For Cs2PtC2 (P-3m1), the strain along [0001] under uniaxial stress is sought at which a volume per atom of 28.730 Å³ is obtained, with a tolerance of 0.040 Å³. All runs were carried out with PBEsol in VASP. Runs can be carried out at 0, +1.5, +3 and +4.5 % and at no other settings.

The search is started at 0 %, which yields 28.220 Å³. The last value was found to be too low. This points to the side of +3 %, because stretching a crystal usually gives it more volume, and a value of 28.752 Å³ was obtained with that setting. This is within the tolerance of the target, 28.730 Å³, and the search was ended after two runs.